We searched 11 point defects in crystals that contain nitrogen for one with a substitution energy of 2.56 eV, within 0.20 eV. Each candidate was calculated in turn with PBE in the unnamed plane-wave code. For each candidate, the change in volume per atom is known from earlier calculations, as shown in the following table.

| candidate | crystal structure | defect | change in volume (%) |
|---|---|---|---|
| Al3Ga5N8 | P3m1 | Si-doped, cell of 48 atoms | 0.0 |
| Sc5PN4 | R-3m | S-doped, cell of 40 atoms | 2.4 |
| ScAlGa4N6 | Cm | S-doped, cell of 36 atoms | 4.0 |
| Hf3Ti2N5 | C2/m | C-doped, cell of 30 atoms | 0.5 |
| Ti5C2N3 | C2/m | O-doped, cell of 30 atoms | -0.1 |
| Sc4In3N7 | C2/m | O-doped, cell of 28 atoms | 0.1 |
| Ti5SnN6 | C2/m | Pb-doped, cell of 24 atoms | 14.2 |
| Ta2NbN3 | P-6 | C-doped, cell of 36 atoms | 0.3 |
| Al6As3P2N | P31m | Sn-doped, cell of 36 atoms | 1.9 |
| Al3BN4 | Cmc2_1 | Ge-doped, cell of 64 atoms | 2.1 |
| TaWMoN3 | R3 | Nb-doped, +0.75% biaxial strain in the (0001) plane, cell of 24 atoms | 0.1 |

The choice of candidates followed a trend from earlier results for point defects in crystals that contain nitrogen. In these, the change in volume per atom and the substitution energy mostly rise together.

The first calculation, for C-doped Hf3Ti2N5, gives 1.11 eV. The result falls short of the target. S-doped Sc5PN4, with its larger change in volume per atom of 2.4 %, gives 1.02 eV. The result for S-doped Sc5PN4 runs against the expected trend. So the change in volume per atom does not fully determine the outcome. To raise the result, we chose S-doped ScAlGa4N6, whose change in volume per atom is larger (4.0 %). This gives 2.65 eV. Its value matches 2.56 eV within the tolerance, so this crystal is the one we looked for.